Finding a target ionisation energy among films that contain silicon

This search covers 12 films that contain silicon. The target is an ionisation energy of 5.109 eV, within 0.100 eV. We run PBE in Quantum ESPRESSO for one candidate at a time. The table below shows the band gap for each candidate. These values come from earlier calculations.

```
candidate	crystal structure	film	band gap (eV)
K2Si2Pb2O7(10-10)	P-3	5.0 Å	3.2
CuSi2P3(11-20)	P3m1	3.8 Å	0.9
Sc2Si2O7(110)	C2/m	15.4 Å	4.0
CdSiAs2(11-20)	R3m	8.3 Å	0.4
SiO2(0001)	P3_121	12.9 Å	3.7
Si4GeC3(010)	Cm	8.1 Å	0.5
TaSi2BiO8(100)	I-4m2	10.3 Å	2.4
Si3Sn(11-20)	R3m	10.2 Å, H-capped	1.0
ZnSiO3(100)	C2/m	5.9 Å	3.0
MgSiN2(11-20)	P3m1	6.2 Å	1.9
SiS2(110)	I-42d	6.0 Å	2.3
ZrSiO4(110)	I4_1/amd	7.1 Å	4.1
```

Earlier results for films that contain silicon show a pattern. Those with a larger band gap mostly have a higher ionisation energy. This guides our choice. Candidate 1 is ZnSiO3(100). We get an ionisation energy of 7.083 eV. This is too high. So we pick a crystal with a smaller band gap: CuSi2P3(11-20), with 0.9 eV. It gives 5.353 eV. A straight line through the last two results reaches the target at a band gap of about 0.6 eV. The nearest remaining candidate is Si4GeC3(010), with 0.5 eV. We get 4.770 eV. The target was 5.109 eV. Based on the results and the rule behind the search, the band gap of the wanted crystal should lie between 0.5 eV and 0.9 eV. No candidate left to try has a band gap there. The nearest value came from CuSi2P3(11-20): 5.353 eV.